Tuning Sc (hcp) to a target mean nearest-neighbour distance by way of the share of Sc replaced by La

This search looks for the share of Sc replaced by La that brings the mean nearest-neighbour distance of Sc (hcp) to 3.6432 Å, within 0.0300 Å, using PET-OMat-S in UPET 0.3.1. We can run at 0, 12.5, 50, 87.5 and 100 %, nothing in between.

Starting at 50 %: 3.3928 Å. Too low, with no direction known from one run. Second run at 87.5 %: 3.6232 Å. This is within the tolerance, so the search ends.